At which biaxial strain in its plane does the film height of InS (single layer) reach 3.060 Å, within 0.005 Å? Calculations with LDA in VASP answer this. The available settings are -1, -0.5, 0, +0.5 and +1 %. No others can be used.

At 0 %, the first run yields 3.093 Å. The value is too high. A single run gives no direction, so we try -0.5 %. The result is 3.116 Å. The last two runs define a straight line. It meets the target near +0.72 %. The nearest setting we can use is +0.5 %, which gives 3.070 Å. This moved toward the target, but not far enough. We go further, to +1 %. The result is 3.047 Å. No setting meets the target of 3.060 Å. It falls between the results for +0.5 % and +1 %, which are neighbours. Both miss the tolerance. +0.5 % comes closest, at 3.070 Å. Linear interpolation places the target near +0.72 %.